# Share of N replaced by C as a control on the lattice parameter b of TiNbN2 (Pmm2)

Goal: a lattice parameter b of 2.946 Å for TiNbN2 (Pmm2), within 0.001 Å, by choice of share of N replaced by C. The runs are done with PET-OMat-S in UPET. The calculations can be set up for the following settings and no others: 0, 6.25, 12.5 and 25 %.

At 12.5 %, the first calculation yields 2.952 Å. Too high, but a single point does not tell the direction. The second run, at 0 %, gives 2.939 Å.

The linear estimate from the last two runs is about 6.7 %. We use the closest setting, 6.25 %, and get 2.946 Å. The result lies within the tolerance, and the target of 2.946 Å is met after three runs.